### Finding a crystal of the desired substitution energy among indium-doped crystals

Among 13 indium-doped crystals, one was sought whose substitution energy came to 3.10 eV, to within 0.20 eV. The candidates were calculated one by one with r2SCAN, using the unnamed plane-wave code. Values of the distance to the site's neighbours, known for each candidate from earlier work, are given in the table below.

| candidate | crystal structure | defect | mean distance to neighbours (Å) |
|---|---|---|---|
| ZrSnSe4 | – | In-doped, sheet, cell of 36 atoms | 2.779 |
| GeS2 | I-42d | In-doped, cell of 48 atoms | 2.462 |
| Sc2Ge2O7 | C2/m | In-doped, cell of 33 atoms | 2.010 |
| LaSi2 | I4_1/amd | In-doped, cell of 30 atoms | 2.566 |
| CoSi | P2_13 | In-doped, cell of 32 atoms | 2.648 |
| Sr3V2O8 | R-3m | In-doped, cell of 26 atoms | 2.705 |
| Cd4TeS3 | R-3m | In-doped, cell of 32 atoms | 2.726 |
| CaCu2O3 | Pmmn | In-doped, cell of 48 atoms | 2.215 |
| ZnGa2SiAs4 | I-42m | In-doped, cell of 40 atoms | 2.598 |
| Pd5SnP | P4/mmm | In-doped, cell of 28 atoms | 2.851 |
| TiAl | P4/mmm | In-doped, cell of 32 atoms | 2.898 |
| ZrTiSi2 | Pmc2_1 | In-doped, cell of 32 atoms | 2.769 |
| CuAu3Sn4 | P-3m1 | In-doped, cell of 32 atoms | 2.810 |

Among indium-doped crystals, a larger distance to the site's neighbours had mostly gone with a lower substitution energy in earlier results. The choice of candidates followed this trend. For In-doped LaSi2, the first candidate, the substitution energy was 0.45 eV. The result fell short of the target, and a candidate with a smaller distance to the site's neighbours was chosen, In-doped CaCu2O3 at 2.215 Å. This gave 3.16 eV. It was thus the crystal that had been looked for, with a result matching the target of 3.10 eV.